To find the share of Se replaced by S for which the formation energy of CaSeO3 (Pnma) is -2.2131 eV/atom (within 0.0100 eV/atom), I ran a series of MACE-MPA-0 calculations in MACE 0.3.16. Only 0, 25, 50, 75 and 100 % can be used as settings.

A first run at 25 % results in -2.0970 eV/atom. The value is too high. Since one run alone does not indicate the direction, I tried 0 % next and obtained -2.0404 eV/atom. A straight line through the last two runs reaches the target at about 76 %. The nearest available setting is 75 %, which gives -2.2186 eV/atom. This falls within the tolerance, which ends the search after three runs.